The task is to determine the strain along [001] under uniaxial stress that brings the uniaxial stress of Ca3Al2N4 (C2/c) to −1.5 GPa, allowing a deviation of 0.3 GPa. Each run is a PBE calculation in VASP 6.6.1. Consider only -2, -1, +1 and +2 %, since runs at any other setting are not possible here.

The run at −2 % returns −2.9 GPa.

The current result is too low. It is known that more stretching needs more tensile stress. The search therefore moves to −1 %, which gives −1.4 GPa.

The value is accepted. In total, two runs were made.

The exact value −1.5 GPa corresponds, by interpolation between runs, to about −1.07 %.